## Finding the biaxial strain in the (001) plane that gives SiGe3Sn4 (Cm) the wanted strain normal to the plane

I want to know at which biaxial strain in the (001) plane the strain normal to the plane of SiGe3Sn4 (Cm) comes to 1.7 %, within 0.2 %. To find out, I run PBEsol calculations in GPAW. I can only run the calculation at the following settings: -3, -1.5, +1.5 and +3 %.

My first run is at +3 %. The result is −2.3 %.

My result is too low at this point. Since a crystal that is stretched in a plane usually gets thinner across it, the next setting should be +1.5 %. It gives −1.2 %.

Fitting a straight line through the two latest runs, I estimate −2.5 %. At −3 %, the closest setting available, the value is 2.4 %.

A straight line through the last two runs reaches the target at about −2.1 %. The nearest setting available is −1.5 %, which gives 1.2 %.

The search ends without a match. −3 % and −1.5 % are neighbouring settings whose results bracket 1.7 %, yet both miss the tolerance. I report −1.5 % as the closest, at 1.2 %, and a linear interpolation puts the target near −2.1 %.